This memo tracks a search through 12 crystals that contain sulfur for a density of states near the Fermi level of 0.19 states/eV per atom, within 0.03 states/eV per atom. Each candidate is run separately with PBEsol in VASP.

The volume per atom for each candidate is already known from earlier calculations:

```
candidate,structure,volume per atom (Å³)
Zn2PbSe2S,P-3m1,20.404
Cu3SbS4,I-42m,18.999
MgCd2CuS4,P3m1,22.140
FeCoS2,Imm2,11.795
MnFeSO,R3m,11.730
TaS,NiAs type,14.983
RhMoS2O2,Cmmm,13.924
NiS,zinc blende,15.312
ScP2S4I,P4/mmm,23.947
La2CuS4,I4/mmm,20.963
VS2,Pnnm,15.537
Gd2CuS4,I4/mmm,19.659
```

For crystals that contain sulfur, earlier results point to a trend: as the volume per atom goes up, the density of states near the Fermi level mostly goes down. So a larger volume per atom suggests a lower density of states near the Fermi level, and we pick accordingly. Our first run is on VS2, which gives 0.53 states/eV per atom. That is too high, so we move to a crystal with a larger volume per atom: Zn2PbSe2S, at 20.404 Å³. It gives 0.07 states/eV per atom. The straight line through the two most recent results hits the target at about 19.134 Å³ in volume per atom. Nearest remaining is Cu3SbS4, at 18.999 Å³, giving 0.25 states/eV per atom. A linear estimate from the last two points lands at about 19.467 Å³ for volume per atom. The closest remaining candidate is Gd2CuS4 (19.659 Å³), which gives 0.19 states/eV per atom. So this is the one, and the search ends here.